Determination of the pressure at which Ti2Pt3Ir3B2 (P4mm) attains a prescribed volume per atom

For Ti2Pt3Ir3B2 (P4mm), the pressure is sought at which a volume per atom of 14.28 Å³ is obtained, with a tolerance of 0.04 Å³. All runs were carried out with MACE-MPA-0 in MACE 0.3.16. The set of settings for which runs are possible is limited to 0, 3, 6 and 12 GPa.

Starting at 0 GPa, the calculation yields 14.70 Å³. It is known that pressure lowers the volume per atom. With the value so far too high, 3 GPa was therefore calculated next, giving 14.48 Å³. The last two runs define a straight line that meets the target near 5.7 GPa. The closest setting that can be used is 6 GPa, which gives 14.29 Å³. The target value, 14.28 Å³, is thus reached within the tolerance, and the search was stopped.